### Selecting films that contain tantalum by density of states near the Fermi level

For 14 films that contain tantalum, the question is which one has a density of states near the Fermi level of 1.076 states/eV per atom within 0.030 states/eV per atom. Runs use PBEsol with VASP 6.6.1, one crystal at a time.

For each candidate, the mean nearest-neighbour distance is known from earlier calculations:

```
candidate         crystal structure                     film  mean nearest-neighbour distance (Å)
HfTa2C3(010)                   Immm                    6.7 Å                               2.1760
TaAl2Pt(010)                 Pmc2_1                    5.7 Å                               2.5964
TaWMo2Si8(010)                 Cmm2                    7.9 Å                               2.5194
TaNb(100)                    P2_1/m                   11.2 Å                               2.7199
TaP4(001)                      C2/c                    8.3 Å                               2.2382
Zr3TaZnPt(100)                    –  11 Å, Ta at the surface                               2.7321
TaMoC2(11-20)                 P-6m2                    5.9 Å                               2.0739
ScTaFeRu(110)                  P4mm                    8.7 Å                               2.5479
Ta2Nb2Mo2C3(001)               C2/m                    7.0 Å                               2.1266
TaReTe2S2(110)                 Imm2                   10.2 Å                               2.4702
TaNbRu2(110)                 P4/mmm                    8.5 Å                               2.6275
TaW2Mo(001)                    C2/c                    4.5 Å                               2.6030
TaNb2CN2(001)                  Immm                    9.4 Å                               2.1216
TiTa6(111)                        –  13 Å, Ti at the surface                               2.7198
```

Among films that contain tantalum, a larger mean nearest-neighbour distance has mostly gone with a higher density of states near the Fermi level in earlier results. The choice of the next candidate relies on this, within films that contain tantalum only.

TaW2Mo(001) comes first and gives 1.212 states/eV per atom.

The result exceeds the target. Next is TaWMo2Si8(010), whose mean nearest-neighbour distance is smaller at 2.5194 Å, and it gives 0.456 states/eV per atom.

A straight line through the last two results puts the target at a mean nearest-neighbour distance of about 2.5880 Å. TaAl2Pt(010) comes nearest among those left (2.5964 Å) and gives 1.077 states/eV per atom.

The search stops here, since this crystal meets the target. Total: three runs.